## Density of LiTaO3 (R3c) as a function of biaxial strain in the (0001) plane

At what biaxial strain in the (0001) plane does the density of LiTaO3 (R3c) come to 7.574 g/cm³, within 0.020 g/cm³? To answer this, we carried out PBEsol calculations with Quantum ESPRESSO. The setting can take only the values -1.2, 0, +1.2 and +2.4 %, and no other values were available for the calculations.

The first run, at +2.4 %, gives 7.218 g/cm³. At this point the value is too low. It is known that stretching a crystal usually lowers its density. Following this, we chose +1.2 %, which gives 7.340 g/cm³. The linear estimate based on the last two runs is about -1.1 %. At -1.2 %, the nearest setting available, the result is 7.587 g/cm³. This value is close enough to the target of 7.574 g/cm³, and no further runs are needed.